Picking one of the crystals that contain lead by its band gap

Task: among 11 crystals that contain lead, locate one whose band gap lies within 0.07 eV of 0.70 eV. Each candidate gets its own LDA (VWN) calculation in FLEUR. We take structures that were relaxed beforehand with PBE, not with the method of these calculations.

The mean atomic mass is already known for every candidate:

| candidate | mean atomic mass (u) |
|---|---|
| SrTi2PbO6 (P4/mmm) | 48.7 |
| Ca2PbO4 (Pbam) | 50.2 |
| Cd2Pb2Se3S (Pm) | 113.5 |
| PbTe (rock salt) | 167.4 |
| BaTi2PbO6 (Fm-3m) | 53.6 |
| Sn2Pb2SeS3 (P4/mmm) | 103.4 |
| Ta6GaPb (Pm-3) | 170.3 |
| Ba3PbF8 (Pm-3m) | 64.3 |
| PbSe (rock salt) | 143.1 |
| PbS (rock salt) | 119.6 |
| Na2PbPN (P4/mmm) | 59.6 |

Among crystals that contain lead, a higher mean atomic mass mostly goes with a smaller band gap, according to earlier results. The search uses this to pick candidates.

We start with SrTi2PbO6 and get 1.78 eV. Since the value is too high, we try Ba3PbF8, which has a higher mean atomic mass (64.3 u). Result: 5.20 eV. The result for Ba3PbF8 moves away from the target, against the rule of thumb. So the mean atomic mass is not all that counts, and we continue. Since the value is too high, we try PbTe, which has a higher mean atomic mass (167.4 u). Result: 0.74 eV. That settles it. This crystal is the one sought, found after three runs.